We are looking among 11 crystals that contain oxygen for one with an elastic constant C44 of 29.90 GPa, to within 4.00 GPa. Each candidate is calculated separately with vdW-DF-C09 in SIESTA.

Earlier calculations give the volume per atom for each candidate, as listed below.

```json
[
  {"candidate": "Sr2PbO4", "structure": "I4/mmm", "volume per atom (Å³)": 16.472},
  {"candidate": "Li2VSbO6", "structure": "R-3", "volume per atom (Å³)": 9.934},
  {"candidate": "WO3", "structure": "ReO3 type", "volume per atom (Å³)": 13.870},
  {"candidate": "Sr3SiO", "structure": "Pm-3m", "volume per atom (Å³)": 24.860},
  {"candidate": "NiH2O2", "structure": "P-3m1", "volume per atom (Å³)": 7.197},
  {"candidate": "Ba2CaMoO6", "structure": "I4/m", "volume per atom (Å³)": 14.596},
  {"candidate": "ScAlBi2O6", "structure": "R3", "volume per atom (Å³)": 13.215},
  {"candidate": "Ba2CaWO6", "structure": "I4/m", "volume per atom (Å³)": 14.697},
  {"candidate": "BaTaO3", "structure": "cubic perovskite", "volume per atom (Å³)": 13.607},
  {"candidate": "SiO2", "structure": "I4_1/amd", "volume per atom (Å³)": 8.760},
  {"candidate": "Li2SbPO6", "structure": "R-3", "volume per atom (Å³)": 9.065}
]
```

For crystals that contain oxygen, earlier results show an elastic constant C44 that is mostly lower where the volume per atom is larger. We let this guide which candidate to try.

The first candidate is NiH2O2. Its elastic constant C44 comes out as 51.83 GPa.

To bring the value down we choose a larger volume per atom: Li2VSbO6 has 9.934 Å³ and gives 114.18 GPa.

With Li2VSbO6 we went further from the target instead of closer. The volume per atom clearly does not decide everything, but we continue. To bring the value down we choose a larger volume per atom: Ba2CaWO6 has 14.697 Å³ and gives 28.52 GPa.

This is within the tolerance, so the search ends with this crystal after three runs.